**Tuning the strain normal to the plane of GaNi5P (P4/mmm) through the biaxial strain in the (100) plane**

At which biaxial strain in the (100) plane does the strain normal to the plane of GaNi5P (P4/mmm) reach -1.7 %, within 0.2 %? We answer this with r2SCAN calculations in the unnamed plane-wave code. The choice is restricted to the settings -1.6, -0.8, +0.8 and +1.6 %, since runs are possible at these values only.

We start at +0.8 %, which gives -0.8 %.

It is well established that a crystal that is stretched in a plane usually gets thinner across it. With the current value too high, the sensible next choice is +1.6 %, and it yields -1.6 %.

This is close enough to the target of -1.7 %, within the tolerance, and the search ends after two runs.